### The change in volume per atom of indium-doped crystals: a screening for a target value

The search covers 11 indium-doped crystals. The target is a change in volume per atom of 1.23 % with a tolerance of 0.20 %, and each candidate is calculated singly with GFN1-xTB in tblite 0.8.0.

For each candidate, earlier calculations provide the distance to the site's neighbours. They are summarised below.

\begin{tabular}{lrrr}
\hline
candidate & crystal structure & defect & mean distance to neighbours (Å) \\
\hline
Ge3Sn & P-3m1 & In-doped, cell of 32 atoms & 2.6857 \\
AlGaAsP & R3m & In-doped, cell of 28 atoms & 2.6533 \\
BAs & zinc blende & In-doped, cell of 54 atoms & 2.4013 \\
Si3SnC4 & R3m & In-doped, cell of 32 atoms & 2.1681 \\
SiGe5Sn2 & P3m1 & In-doped, cell of 32 atoms & 2.6486 \\
BN & wurtzite & In-doped, cell of 72 atoms & 1.9203 \\
Al2Ga4As5P & P3m1 & In-doped, cell of 36 atoms & 2.6573 \\
Si5SnC6 & P3m1 & In-doped, cell of 36 atoms & 2.2234 \\
Al2GaP3 & Cm & In-doped, cell of 24 atoms & 2.6206 \\
Si5Ge3C2 & R3m & In-doped, cell of 30 atoms & 2.6593 \\
AlGa2As3 & Imm2 & In-doped, cell of 30 atoms & 2.6678 \\
\hline
\end{tabular}

Earlier results for indium-doped crystals show that the distance to the site's neighbours and the change in volume per atom mostly move in opposite directions. This trend guides the choice of candidates.

First, In-doped Al2Ga4As5P is examined. Its change in volume per atom is 0.22 %. Since the result is too low, a candidate with a smaller distance to the site's neighbours is chosen. In-doped BAs has a distance to the site's neighbours of 2.4013 Å and gives 3.23 %. The last two results define a straight line that meets the target at a distance to the site's neighbours near 2.5714 Å. The candidate In-doped Al2GaP3, with 2.6206 Å, comes closest. The calculation gives 1.63 %. The result is above the target. Moving to a larger distance to the site's neighbours leads to In-doped AlGaAsP, whose distance to the site's neighbours is 2.6533 Å. The calculation gives 1.32 %. This crystal is therefore the one sought, and the search ends.